For Ge (P6_3/mmc), the strain along [11-20] under uniaxial stress is varied until the mean nearest-neighbour distance equals 2.4403 Å within 0.0005 Å. Each run uses Tersoff in LAMMPS. The available settings are restricted to -1, -0.5, 0, +0.5 and +1 %.

The first run, at +0.5 %, gives 2.4498 Å.

The current value is too high. Since stretching a crystal usually moves its atoms apart, the next run moves to −0.5 %, which gives 2.4448 Å.

Fitting a straight line to the last two results puts the target near −1.40 %. The run is made at −1 %, the nearest available setting, and gives 2.4403 Å.

This meets the target of 2.4403 Å within the tolerance, and the search is complete after three runs.